This search goes through 14 crystals that contain lithium to find one with a minimum direct gap of 0.689 eV, within 0.100 eV. The minimum direct gap is calculated with r2SCAN+D3(BJ) in GPAW, one candidate at a time. These calculations start from structures that had already been relaxed with PBE+D3(BJ). To guide the choice, the table below gives the known mean atomic mass for every candidate.

| candidate | structure | mean atomic mass (u) |
|---|---|---|
| LiH2N | Fddd | 6 |
| LiH2N | I-4 | 6 |
| LiAuI4 | P2_1/c | 119 |
| LiBiI4 | C2/m | 121 |
| LiSe2ClO2 | Imm2 | 39 |
| LiH2N | P-42_1m | 6 |
| LiBiBr4 | C2/m | 89 |
| LiCuBr2 | P-4m2 | 58 |
| KLiH2O2 | C2 | 13 |
| LiH2N | Pccn | 6 |
| LiBiNF | R3m | 62 |
| LiH2N | P4_2/ncm | 6 |
| LiAsBr4 | C2/m | 67 |
| LiInO2 | P4/nmm | 38 |

For crystals that contain lithium, earlier results show a common pattern: when the mean atomic mass is higher, the minimum direct gap is mostly smaller. Let's use that to pick candidates.

1. First on the list is LiH2N (P4_2/ncm), which gives a minimum direct gap of 4.051 eV.
2. Because the result is too high, we choose LiAuI4, whose mean atomic mass of 119 u is higher. Its result is 0.744 eV.

This crystal matches the target, which ends the search after two runs.